Using the unnamed code with r2SCAN, I determine at which share of Ti replaced by Hf the lattice parameter c of Ti4AlRu5 (P4/mmm) is 15.342 Å, to within 0.010 Å. The set of settings I can compute is fixed to 0, 5, 12.5 and 25 %, and no other setting can be checked.

I begin with a run at 5 % and obtain 15.239 Å.
This is too low. With only one run, I cannot tell which way to go, so I try 12.5 % next. It gives 15.299 Å.
The last step went the right way, but not far enough. I go on to 25 % and obtain 15.372 Å.
The search ends without a match. Neighbouring settings 12.5 % and 25 % bracket the target of 15.342 Å, yet both results stay outside the tolerance. I record 25 % as the closest, with 15.372 Å, and note that linear interpolation puts the target at about 19.9 %.